We search 16 crystals of space group Pmm2 for one with a mean nearest-neighbour distance of 2.5853 Å within 0.0200 Å, calculating the mean nearest-neighbour distance with PET-OMat-S in UPET for one candidate at a time. The table collects the mean atomic mass of the candidates, which we know before starting.

| candidate | mean atomic mass (u) |
|---|---|
| CoNi2Cu6Pt3 | 95.2 |
| HfTi2VSi4 | 54.7 |
| Mg2Hg2Te3S | 108.1 |
| VNi2Si | 49.1 |
| La2Pt2SiGe | 128.1 |
| Al8SbAs7 | 53.9 |
| Ti2NbVSi4 | 44.0 |
| RhRu3 | 101.5 |
| TaCo2Ni | 89.4 |
| Al8BiAs7 | 59.3 |
| HfSi5Ge2C4 | 42.7 |
| Al5NiCu2 | 40.1 |
| MnFe2Co3Ni6 | 58.0 |
| YGaIn2N4 | 55.5 |
| Ti3Al3Ru2 | 53.3 |
| HgPbTeSe | 153.6 |

Among crystals of space group Pmm2, a higher mean atomic mass mostly goes with a larger mean nearest-neighbour distance in earlier results. We use this trend to choose the next candidate.

Starting with YGaIn2N4, we find a mean nearest-neighbour distance of 2.2803 Å.

Since the result is too low, the next candidate has a higher mean atomic mass. For Mg2Hg2Te3S (108.1 u), we obtain 2.6793 Å.

A linear estimate from the last two points suggests a mean atomic mass near 95.7 u. The closest remaining candidate is CoNi2Cu6Pt3, at 95.2 u, giving 2.5726 Å.

With this result, the search finds the crystal that matches the target of 2.5853 Å.